**Screening crystals that contain oxygen by minimum direct gap**

There are 12 crystals that contain oxygen to choose from, and the aim is a minimum direct gap of 3.826 eV, within 0.100 eV. Each candidate's minimum direct gap is computed separately at the HSE06@PBE level in GPAW 26.7.0. The geometries used here are those obtained from an earlier relaxation with PBE+D3(BJ). For each candidate, the mean atomic mass is available beforehand, as shown below.

| candidate | structure | mean atomic mass (u) |
|---|---|---|
| RbKBr2O8 | R3m | 34.36 |
| ZrHfGe2O8 | Pmm2 | 45.25 |
| BNO2 | Pmm2 | 14.20 |
| CaH2O2 | P-3m1 | 14.82 |
| BiClO | P4/nmm | 86.81 |
| Si3Bi2O9 | P6_3/m | 46.16 |
| CaCdH4O4 | P2/m | 22.05 |
| AlH3O3 | P2_1/c | 11.14 |
| CdSn5O6 | Cm | 66.83 |
| MgCdH4O4 | C2/m | 20.47 |
| CaZnSn2O4 | I4mm | 50.86 |
| Bi3As5O12 | P1 | 59.68 |

Earlier results for crystals that contain oxygen show that those with a higher mean atomic mass mostly have a smaller minimum direct gap, and this guides the choice of candidate. For CdSn5O6, the first crystal calculated, the minimum direct gap is 1.881 eV. To raise the result, a candidate with a lower mean atomic mass is needed, and RbKBr2O8 (34.36 u) is calculated next, giving 4.949 eV. Of the candidates not yet calculated, Si3Bi2O9, with a mean atomic mass of 46.16 u, lies nearest to the linear estimate of 46.25 u. It gives 4.826 eV. Being too high, the result points towards a higher mean atomic mass. The choice falls on Bi3As5O12 (59.68 u), which gives 3.887 eV. The result agrees with the target of 3.826 eV to within the tolerance, so this crystal is the one required.